For TiN (rock salt), the aim is a basal-plane phonon-limited resistivity at 300 K of 14.02 μΩ cm within 0.04 μΩ cm, reached by varying the strain along [111] under uniaxial stress. The runs use PBEsol in the unnamed code. Calculations are available only at the settings -2, -1, +1 and +2 %.

The search begins at +2 %, where the result is 14.71 μΩ cm.

The value from the first run, made at the end of the available range, is too high. The search accordingly moves to the settings that remain on one side, beginning with -1 %, which gives 14.02 μΩ cm.

The result therefore matches the target of 14.02 μΩ cm within the tolerance, and no further runs are needed.